Using MACE-MPA-0 in MACE, the elastic constant C11 is calculated candidate by candidate until one of the 13 crystals of space group Fm-3m that contain chlorine comes within 1.00 GPa of 38.44 GPa. The table below lists the formation energy of each candidate, taken from earlier calculations.

| candidate | formation energy (eV/atom) |
|---|---|
| Cs2WCl6 | -1.56 |
| Li6ZnCl8 | -1.77 |
| Li6FeCl8 | -1.69 |
| Li6CuCl8 | -1.64 |
| Li6HgCl8 | -1.65 |
| NaSr2ClO6 | -1.21 |
| K3PCl6 | -1.43 |
| Li6NiCl8 | -1.67 |
| Cs2PbCl6 | -1.48 |
| Cs2SnCl6 | -1.66 |
| Li6CdCl8 | -1.76 |
| CaLi6Cl8 | -2.01 |
| Li6MgCl8 | -1.93 |

Within crystals of space group Fm-3m that contain chlorine, earlier results point to a lower elastic constant C11 for those with a higher formation energy, in most cases. This serves as a guide in the search.

A first calculation for Cs2PbCl6 yields an elastic constant C11 of 16.80 GPa. Since the value is below the target, a candidate with a lower formation energy is chosen: Li6ZnCl8, at -1.77 eV/atom. Its result is 49.34 GPa. A straight line through the last two results puts the target at a formation energy of about -1.67 eV/atom. Of the remaining candidates, Li6NiCl8 comes nearest (-1.67 eV/atom), and it gives 51.96 GPa. The result for Li6NiCl8 moved away from the target, against the rule of thumb, so formation energy is not all that counts. The search goes on. Since the value is above the target, a candidate with a higher formation energy is chosen: Cs2WCl6, at -1.56 eV/atom. Its result is 10.25 GPa. A linear estimate from the last two results gives a formation energy of about -1.63 eV/atom. With -1.64 eV/atom, Li6CuCl8 is the closest of the remaining crystals, and it yields 37.95 GPa. The search ends here, since this crystal meets the target of 38.44 GPa.